The biaxial strain in the (001) plane is sought at which the density of TaNb5Al4Mo6 (C2) comes to 8.508 g/cm³ (tolerance 0.030 g/cm³). Method: SevenNet-l3i5 in SevenNet. Only the settings -2.4, -1.2, 0, +1.2 and +2.4 % are available for runs.

At 0 %: 8.358 g/cm³. Stretching a crystal usually lowers its density. With the value too low, the search moves to -1.2 %, which gives 8.491 g/cm³. This matches 8.508 g/cm³ within the tolerance. The search ends after two runs.